# Searching among films that contain selenium for a prescribed electron affinity

Among 13 films that contain selenium, we look for one whose electron affinity comes to 4.157 eV within 0.050 eV, calculating the electron affinity with rev-vdW-DF2 in CP2K for one candidate after another. The crystal structures used here had been relaxed beforehand with PBEsol. The band gap of each candidate is already known from earlier calculations and is listed in the following table.

```
candidate        crystal structure    film  band gap (eV)
Cd2SeS(11-20)                  R3m   4.2 Å           1.98
CdHgTeSe(11-20)                R3m   8.9 Å           0.78
LiBiTeSe(100)               Pmn2_1   8.9 Å           0.67
Pb3SeS2(11-20)               P-3m1   8.4 Å           1.17
ZnCd2SeS2(100)               I-4m2   6.1 Å           1.52
Cd5TeSe2S2(100)               Imm2   8.6 Å           1.49
ZnSe(10-10)               wurtzite  13.8 Å           1.54
PdSeS(010)                  Pca2_1   5.9 Å           0.85
TaInSe2S2(001)              P2_1/c   6.3 Å           0.84
GaCuSe2(110)                 I-42d   4.0 Å           1.79
MgScSe2I(100)                I-4m2   4.3 Å           1.68
ScCuSe2(110)                 I-42d   8.0 Å           0.88
Ga2SeS2(010)                    Cc   6.6 Å           1.85
```

Earlier results for films that contain selenium show that those with a larger band gap mostly have a smaller electron affinity. This guides the choice among the candidates. The search starts with Ga2SeS2(010), and the result is 4.088 eV. As the last result is too low, we move to GaCuSe2(110), whose band gap is smaller at 1.79 eV, and obtain 3.877 eV. The result for GaCuSe2(110) departs from the target, against the rule of thumb, which makes clear that the band gap is not all that counts. The search proceeds nonetheless. To raise the result, a crystal with a smaller band gap is chosen, namely ZnCd2SeS2(100) at 1.52 eV, and it yields 4.188 eV. With this value inside the tolerance, the crystal in question has been found.